For ScGeSbTe4 (I-4m2), the strain along [001] under uniaxial stress is sought at which the volume per atom equals 31.40 Å³ to within 0.03 Å³. The volume per atom is calculated with MACE-MPA-0 using MACE 0.3.16. No settings other than -0.75, 0, +0.75 and +1.5 % could be computed in this series.

The series began at 0 %, with a result of 31.06 Å³. Since the value so far is too low and stretching a crystal usually gives it more volume, the search continued with +0.75 %. This run gave 31.23 Å³. A straight line through the last two runs reaches the target at about +1.50 %. The nearest available setting, +1.5 %, gave 31.40 Å³. The target is thus met within the tolerance, and the search concludes.